Task: find the share of Te replaced by P at which PtTe2 (sheet) has a gap between filled and empty levels of 1.12 eV, within 0.05 eV. The runs use HSE06 in VASP 6.6.1. Before these calculations, the structures were relaxed with r2SCAN. We can run the calculation at 0, 4.17, 7.14 and 12.5 % only.

First run: 7.14 %. Result: 0.49 eV.
This is too low. One run does not show which way to go. So a second run is made at 4.17 %. It gives 0.58 eV.
Right direction, not far enough. We continue to 0 % and get 1.11 eV.
The value lies within the tolerance, so we stop.